Dependence of the change in volume per atom of In4SbAsP2 (P-4m2) on pressure

At which pressure does In4SbAsP2 (P-4m2) reach a change in volume per atom of -7.7 %, within 0.3 %? This is determined by calculations with GFN1-xTB in tblite. Calculations are available only at 2, 4, 6 and 8 GPa.

The search starts at 2 GPa, which gives -3.1 %. The search started at an end of the setting range. That run gave a value above the target, so the remaining candidates all lie on one side of it. 6 GPa is next and gives -7.8 %. This value meets the target within the tolerance, and the search is finished after two runs. Interpolation between runs places exactly -7.7 % at about 5.91 GPa.